This section searches 10 crystals that contain germanium for one with a mean nearest-neighbour distance of 1.968 Å, within 0.030 Å, calculating one candidate at a time with MACE-MPA-0 in MACE. The following table lists the known mean atomic mass of every candidate.

| candidate | mean atomic mass (u) |
|---|---|
| Ge3Sn3N8 (Imm2) | 49.0 |
| ZrSiGeN4 (Pm) | 35.4 |
| HfSi2GeO8 (Imm2) | 36.3 |
| GeSn6C (Pm) | 99.6 |
| Ni3RuSi3Ge (R3) | 54.3 |
| Mg2GeO4 (P-3m1) | 26.5 |
| Li2CuGe (F-43m) | 37.5 |
| NbNi2Ge (Pmmn) | 70.7 |
| HfNbGe2O8 (P-4m2) | 45.4 |
| V6FeGe (Pm-3) | 54.3 |

Since earlier results for crystals that contain germanium show a larger mean nearest-neighbour distance mostly where the mean atomic mass is higher, the candidates are chosen with this in mind. Starting with ZrSiGeN4, the calculation gives 1.826 Å. This is too low, so a crystal with a higher mean atomic mass comes next: HfNbGe2O8, whose mean atomic mass is 45.4 u. It gives 1.948 Å. Since the result falls within the tolerance of the target, this crystal is the answer and the search ends.